This search looks for the biaxial strain in the (100) plane that gives Si3Ge5 (Pmm2) a strain normal to the plane of 0.77 %, to within 0.07 %. Each run is a PBEsol calculation in GPAW. Runs can be made at -1.5, -0.75, +0.75 and +1.5 % only.

The first run, at +1.5 %, gives -0.68 %.

The last result was too low. In general, a crystal that is stretched in a plane usually gets thinner across it. This led to +0.75 % as the next setting, with a result of -0.35 %.

A straight line through the last two runs reaches the target at about -1.80 %. The nearest available setting is -1.5 %. It gives 0.81 %.

The value is within the tolerance of the target, so the search stopped.

All runs are given in the following table. They appear in the order in which they were made.

| strain (%) | normal strain (%) |
|---|---|
| 1.5 | -0.68 |
| 0.75 | -0.35 |
| -1.5 | 0.81 |